**Screening cadmium-doped crystals that contain oxygen by change in volume per atom**

We calculate the change in volume per atom of 14 cadmium-doped crystals that contain oxygen with SevenNet-0 in SevenNet, one candidate at a time, until one comes within 0.3 % of 5.0 %.

Here is the distance to the site's neighbours for each candidate, as found in earlier calculations.

| candidate | crystal structure | defect | mean distance to neighbours (Å) |
|---|---|---|---|
| LaYAl2O6 | Imm2 | Cd-doped, cell of 40 atoms | 2.199 |
| Si2N2O | Cmc2_1 | Cd-doped, cell of 40 atoms | 2.142 |
| TiZnO3 | R3c | Cd-doped, cell of 40 atoms | 2.311 |
| NaMnO2 | P2/c | Cd-doped, cell of 32 atoms | 2.370 |
| YAgO2 | P6_3/mmc | Cd-doped, +1.2% biaxial strain in the (0001) plane, cell of 32 atoms | 2.057 |
| Al4GeO8 | C2/m | Cd-doped, cell of 26 atoms | 2.233 |
| AlCuO2 | R-3m | Cd-doped, cell of 28 atoms | 2.242 |
| Al2SiO5 | Pnma | Cd-doped, cell of 32 atoms | 2.111 |
| InCu3O2 | R-3m | Cd-doped, cell of 24 atoms | 2.339 |
| ZnO | rock salt | Cd-doped, cell of 32 atoms | 2.290 |
| AlGa2InO6 | R3 | Cd-doped, cell of 40 atoms | 2.256 |
| AlInCO | P3m1 | Cd-doped, cell of 36 atoms | 2.322 |
| YGaO3 | Pnma | Cd-doped, cell of 40 atoms | 2.240 |
| Al2GaInO6 | R3 | Cd-doped, cell of 40 atoms | 2.261 |

For cadmium-doped crystals that contain oxygen, earlier calculations suggest that as distance to the site's neighbours rises, change in volume per atom tends to fall. The choice of the next candidate follows this trend.

For Cd-doped NaMnO2, the first candidate, we get 0.3 %. Below target. Going to a smaller distance to the site's neighbours, we calculate Cd-doped LaYAl2O6 (2.199 Å) and get 5.0 %. The result lies within the tolerance, which makes this crystal the answer.